Searching crystals of two elements for a given maximum zone-centre phonon frequency without LO shift

The task in this entry is to find, among 14 crystals of two elements, one whose maximum zone-centre phonon frequency without LO shift is 140 cm⁻¹ within 30 cm⁻¹. Each candidate is calculated separately with PBEsol in the unnamed code.

The table below gives the known mean atomic mass of all candidates.

| candidate | structure | mean atomic mass (u) |
|---|---|---|
| VW3 | Cmmm | 150.6 |
| Li3N | P6/mmm | 8.7 |
| SiGe3 | P-3m1 | 61.5 |
| CoB | CsCl type | 34.9 |
| NiSb | NiAs type | 90.2 |
| Al3Cu4 | R-3m | 47.9 |
| InNi | P6/mmm | 86.8 |
| Ge7Sn | Pmm2 | 78.4 |
| Nb2P3 | P-6m2 | 55.7 |
| TeO2 | P2_12_12_1 | 53.2 |
| InPd | CsCl type | 110.6 |
| BeO | P4_2/mnm | 12.5 |
| PbSe | rock salt | 143.1 |
| PdIr3 | Cu3Au type | 170.8 |

In earlier results for crystals of two elements, crystals with a higher mean atomic mass mostly had a lower maximum zone-centre phonon frequency without LO shift. I rely on this when picking the next candidate. I start with PbSe and obtain 52 cm⁻¹. That is too low, so I turn to a crystal with a lower mean atomic mass: NiSb, whose mean atomic mass is 90.2 u. It gives 266 cm⁻¹. Drawing a straight line through the two latest results, I expect the target at a mean atomic mass of roughly 121.3 u. Among those left, InPd, at 110.6 u, is nearest, and I obtain 145 cm⁻¹. The search is complete after three runs, since this is the crystal sought.